This search runs through 12 crystals that contain zinc one by one. It stops at a formation energy of -2.17 eV/atom, within 0.07 eV/atom. All calculations use MACE-MPA-0+D3(BJ) in MACE 0.3.16. Below, each candidate appears with its known mean atomic mass.

```
candidate    structure  mean atomic mass (u)
CaZn3O4           Amm2                    38
MgZnO2          Pmn2_1                    30
MgZnO2            C2/m                    30
Zn2Cd2Te3Se        R3m                   102
ZnHgSe2           P3m1                   106
Mg3Zn3Se5O         R32                    57
MgZn2Te3          P3m1                    90
ZnCu2GeTe4         I-4                    97
ZnGa2S4           R-3m                    48
Zn2Cd2Te3Se       Fmm2                   102
ZnCd3Se2S2        Cmm2                    78
Zn3Be2HgS6        P3m1                    51
```

Earlier results cover crystals that contain zinc. In these, the formation energy is mostly higher where the mean atomic mass is higher. The search uses this as a guide. Candidate one is ZnCu2GeTe4. Result: -0.11 eV/atom. The result exceeds the target. So the search moves to a lower mean atomic mass, picking MgZnO2 (Pmn2_1) (30 u). The result is -2.21 eV/atom. The result matches -2.17 eV/atom. This crystal is the answer.